We look for the pressure that gives ScInCdO4 (R3m) a volume per atom of 13.146 Å³, within 0.040 Å³, using r2SCAN calculations in the unnamed code. The available runs cover 0, 2.5, 5, 7.5 and 10 GPa and nothing in between.

A first run at 0 GPa returns 13.725 Å³. So far the result is too high, and pressure lowers the volume per atom. That points the search toward 5 GPa, where the value becomes 13.306 Å³. A linear estimate based on the last two runs lands at about 6.9 GPa, so the next run uses 7.5 GPa, the nearest available setting. It gives 13.120 Å³. This lies close enough to the target to end the search.